**Determination of the strain along [100] under uniaxial stress at which VTeO4 (P2_1/c) attains a given density**

For VTeO4 (P2_1/c), the density depends on the strain along [100] under uniaxial stress. The aim is to find the setting that gives 5.040 g/cm³ within a tolerance of 0.008 g/cm³, and PBE calculations in VASP are used for this. Only a limited set of settings is available for the calculations, namely 0, +1.5, +3 and +4.5 %.

The first run, at 0 %, gives 5.139 g/cm³. The next setting is fixed by the observation that stretching a crystal usually lowers its density. As the present value is too high, the run is made at +3 %. It gives 5.038 g/cm³.

This value is accepted, as it lies within the tolerance of the target. If the results are interpolated, exactly 5.040 g/cm³ is expected at about +2.94 %.